For GaAlN2 (P3m1), which biaxial strain in the (0001) plane gives a minimum direct gap of 3.57 eV within 0.01 eV? Calculations with r2SCAN+D3(BJ) in GPAW answer this. All geometries come from a prior relaxation with PBEsol. Runs are possible at -2.4, -1.2, 0, +1.2 and +2.4 % only.

Start at 0 %. Result: 3.51 eV. Below target. We try -1.2 % to learn which way to move. It gives 3.57 eV. The result is close enough to 3.57 eV. The search ends here, after two runs.